## Which of the crystals of space group I4mm has the transverse speed of sound we are after?

The task is to find which of 14 crystals of space group I4mm has a transverse speed of sound of 2.4 km/s, within 0.1 km/s. We shall calculate the transverse speed of sound with MACE-MPA-0 in MACE 0.3.16, taking one candidate after another.

Earlier calculations provide the following values of the mean nearest-neighbour distance for the candidates.

| candidate | mean nearest-neighbour distance (Å) |
|---|---|
| BaPdSiGe2 | 2.72 |
| VCoNiSi6 | 2.34 |
| TiNb2CN2 | 2.13 |
| ZrNbVN3 | 2.11 |
| HfNbVN3 | 2.11 |
| Hf2NbCN2 | 2.22 |
| ScGaInAs3 | 2.67 |
| La3PrCl4O4 | 2.63 |
| Al3CuRu | 2.57 |
| LuVHg | 2.98 |
| Zr2VCN2 | 2.16 |
| ZrTi5CrN7 | 2.07 |
| Sr4Pd8BiSbAs4P2 | 2.70 |
| Ta2NbSiC2 | 2.26 |

Among crystals of space group I4mm, a larger mean nearest-neighbour distance has mostly gone with a lower transverse speed of sound in earlier results, and this helps us decide what to try next. We begin with BaPdSiGe2, which gives a transverse speed of sound of 2.2 km/s. Too low. Following the rule of thumb, we move to a smaller mean nearest-neighbour distance and try La3PrCl4O4 (2.63 Å), which gives 2.4 km/s. That is close enough to the target of 2.4 km/s, so the search ends with this crystal.